**Choice of biaxial strain in the (110) plane for a required density in GaAlN2 (P-4m2)**

We need the biaxial strain in the (110) plane that brings the density of GaAlN2 (P-4m2) to 4.708 g/cm³, within 0.010 g/cm³. Runs are made with PBEsol in VASP. The calculations cover -1.5, 0, +1.5 and +3 %. No other settings are available.

The first run is at 0 %. It gives 4.744 g/cm³. It is known that stretching a crystal usually lowers its density. The value is too high, so +1.5 % is the next setting. It gives 4.683 g/cm³. The target 4.708 g/cm³ sits between the results for 0 % and +1.5 %. These settings are neighbours, and no setting lies between them. Neither result is within the tolerance. Best result: 4.683 g/cm³, from +1.5 %. Estimated crossing point on a straight line: about +0.9 %.